Selecting a crystal with a target net spin moment per atom from crystals that contain oxygen

The aim is to identify, among 12 crystals that contain oxygen, one with a net spin moment per atom of 1.0 μB within 0.1 μB, and to this end the candidates are calculated one at a time with HSE06 in the unnamed code. Previous calculations supply the density of states near the Fermi level of all candidates considered here, which are listed in the following table.

```
candidate  structure  DOS within 0.2 eV of the Fermi level (states/eV per atom)
VPbO2           R-3m                                                      0.105
NiAgO2          R-3m                                                      0.276
CaCo2O6        P-31m                                                      0.135
NiCuO2          R-3m                                                      0.305
KBaTi2O6       Fm-3m                                                      0.226
CrWSbO        P4/nmm                                                      0.311
Sr2MnO3         Immm                                                      0.079
CaIr2O6        P-31m                                                      0.301
VSnO2           R-3m                                                      0.107
Sr2LiRuO6       I4/m                                                      0.240
NiAuO2          R-3m                                                      0.359
CaYFe2O5      P4/mmm                                                      0.023
```

Previous results for crystals that contain oxygen suggest an opposing trend: where the density of states near the Fermi level is higher, the net spin moment per atom is mostly smaller, and the search draws on this.

The search opens with Sr2LiRuO6, for which the net spin moment per atom comes to 0.1 μB.

This falls short of the target, and the search therefore turns to a crystal with a lower density of states near the Fermi level, namely CaYFe2O5 (0.023 states/eV per atom). Its result is 1.0 μB.

This is accordingly the crystal that the search set out to find.